To determine at which share of Ga replaced by Al the density of HfZn3Ga3 (R-3m) comes to 7.036 g/cm³ (within 0.080 g/cm³), we performed a series of SevenNet-0 calculations with SevenNet. Runs can be carried out only at 0, 33.3, 66.7 and 100 %, with no intermediate settings.

A first calculation at 66.7 % gives a value of 6.445 g/cm³. This falls below the target, so a second run at 100 % was needed to see which way to proceed, and it gives 5.896 g/cm³.

From a straight line through the last two points, the target should lie at roughly 31 %. The run at 33.3 %, the nearest setting available, yields 6.997 g/cm³. The result lies close enough to 7.036 g/cm³ to fall within the tolerance, and no further runs are needed.